**Biaxial strain in the (001) plane as a control on the mean nearest-neighbour distance of BaNbO3 (cubic perovskite)**

To determine the biaxial strain in the (001) plane that gives BaNbO3 (cubic perovskite) a mean nearest-neighbour distance of 2.2310 Å (within 0.0020 Å), I performed calculations with MACE-MPA-0 in MACE 0.3.16. Calculations are available only at the following settings: -3, -2, -1 and 0 %.

I started the search at -3 %, where the value comes out as 2.2012 Å. It is known that stretching a crystal usually moves its atoms apart. With the current value too low, this points me towards -1 %, where the result is 2.2318 Å.

With 2.2318 Å at -1 %, the target is reached, after two runs in all. If I interpolate between the runs, the value 2.2310 Å itself corresponds to about -1.05 %.